## Finding the number of layers at which BN (P-6m2) reached the band gap we wanted

The question was at which number of layers the band gap of BN (P-6m2) would reach 4.34 eV, within 0.01 eV, and we answered it with LDA calculations in GPAW. The geometries came from an earlier relaxation with r2SCAN+rVV10. Only the settings 1, 2, 3 and 5 layers are admissible for the calculations.

We opened with a run at 3 layers. It returned 4.30 eV.
The value so far was too low. One point could not tell us the direction, so a second run at 1 layer was needed, and it gave 4.51 eV.
Since 1 layer and 3 layers bracketed the target, we ran at 2 layers, in between, and got 4.34 eV.
This result was close enough to the target of 4.34 eV, and the search ended after three runs.